At which share of Sb replaced by As does AlIn2BSb4 (Pmm2) reach a lattice parameter c of 5.7666 Å, within 0.0200 Å? Runs with LDA in GPAW answer this. The grid of settings is fixed at 0, 12.5, 62.5, 87.5 and 100 %, so every run has to use one of these.

Run 1: 0 %, result 6.1164 Å. Run one sat at the edge of the available settings and came out too high. With one side left to search, 12.5 % is next. Result: 6.0770 Å. Moving further in the same direction, to 62.5 %: 5.8872 Å. The last two runs put the target at about 94 % on a straight line. The closest setting, 100 %, gives 5.7053 Å. Drawing a line through the last two results gives about 87 %. At 87.5 % the result is 5.7716 Å. The target is met within tolerance after five runs. No further runs.